The task is to find the strain along [010] under uniaxial stress at which the mean nearest-neighbour distance of Li7Sn2 (Cmmm) reaches 2.734 Å, within 0.001 Å. Calculations with PBEsol in VASP 6.6.1 answer it. Only 0, +0.5, +1 and +1.5 % can be used. Other settings are not available for runs.

The first run is at 0 %. It gives 2.717 Å. So far the result is too low. Since stretching a crystal usually moves its atoms apart, the search moves to +0.5 %. That run gives 2.723 Å. The last two runs define a straight line. It meets the target near +1.42 %. The run is made at +1.5 %, the nearest setting, and gives 2.734 Å. This lies within the tolerance. The search took three runs.